We want to know at which share of Te replaced by Se the mean nearest-neighbour distance of K2Te (antifluorite) comes to 3.41 Å, allowing a deviation of 0.01 Å. Calculations with PBEsol in VASP 6.6.1 give the answer. Calculations are available at 0, 25, 50, 75 and 100 % and at no other settings.

The first run, at 75 %, gives 3.33 Å.

We are below the target, but one run cannot tell us the direction. A second run at 25 % gives 3.40 Å.

With this result close enough to 3.41 Å, the search ends after two runs.